Which biaxial strain in the (0001) plane brings the extinction coefficient at 589 nm of Zr2PtS6 (P-31m) to a set value?

At which biaxial strain in the (0001) plane does the extinction coefficient at 589 nm of Zr2PtS6 (P-31m) reach 1.55, within 0.01? You answer this with r2SCAN+D3(BJ) calculations in VASP 6.6.1. You can run the calculation only at -1, 0, +1 and +2 %.

A first calculation at 0 % gives 1.47. Too low, and with only one point you cannot tell the direction. The next run, at +1 %, gives 1.53.

The direction is right and the step too small. A run at +2 %, further on, gives 1.56. The value is within the tolerance, and the search ends after three runs.